The strain along [100] under uniaxial stress at which RbLiTa2O6 (Pmm2) reaches a chosen minimum direct gap

The minimum direct gap of RbLiTa2O6 (Pmm2) depends on the strain along [100] under uniaxial stress, and the task is to find the setting at which it equals 2.263 eV within 0.006 eV. All calculations use PBE in GPAW. The geometries were taken from an earlier relaxation with PBEsol. Only the settings -1, 0, +1 and +2 % are available for the runs.

As a starting point, a run at 0 % yields 2.343 eV. Because the result is too high and a single run cannot reveal the direction to take, a further calculation follows at −1 %. It gives 2.391 eV.

By a linear estimate from the two most recent runs, the target lies at about +1.7 %. The calculation at the nearest available setting, +2 %, gives 2.266 eV. The value now agrees with the target of 2.263 eV within the tolerance, and the search is complete after three runs.

The table below lists all of the runs described above, in the order in which they were carried out.

```
strain (%),minimum direct gap (eV)
0,2.343
-1,2.391
2,2.266
```